This memo tracks a search on Ge4TeSeS2 (Pm). The biaxial strain in the (001) plane is varied until the minimum direct gap is 0.761 eV within 0.002 eV. All runs use rev-vdW-DF2 in VASP. Runs are possible at -1, 0, +1 and +2 % only.

Run 1 at 0 % gives 0.756 eV.

Too low. The direction is not yet known. A probe at +2 % gives 0.787 eV.

Bracket: 0 % to +2 %. Next setting inside the bracket: +1 %. Result: 0.761 eV.

This is within the tolerance. The search ends after three runs.